### Finding the strain along [010] under uniaxial stress that gives In4SbAs2P (Amm2) a chosen volume per atom

The aim is to find the strain along [010] under uniaxial stress that brings the volume per atom of In4SbAs2P (Amm2) to 30.260 Å³, to within 0.020 Å³. Calculations use PBE in the unnamed plane-wave code. The available settings are -1.6, -0.8, 0, +0.8 and +1.6 %, and runs are limited to these.

At 0 %, the first result is 30.481 Å³. The value so far is too high. Since stretching a crystal usually gives it more volume, the next run uses -1.6 %, which gives 30.253 Å³. That is close enough to the target of 30.260 Å³, and the search stops here. By interpolation, the setting for exactly 30.260 Å³ is about -1.551 %.